At which pressure does the isotopically pure lattice thermal conductivity at 300 K of LaClO (P4/nmm) reach 8.2 W/(m K), within 0.2 W/(m K)? We answer this with PET-MAD-S 1.6 calculations in UPET. The choice is limited to 0, 1.5, 3 and 4.5 GPa. A run at a setting in between is not possible.

We begin with 0 GPa and obtain 6.0 W/(m K). The first run already sat at an end of the range and came out too low. So the search can only move in one direction. We try 3 GPa next. It gives 8.1 W/(m K). The result at 3 GPa, 8.1 W/(m K), lies within the tolerance. We stop after two runs.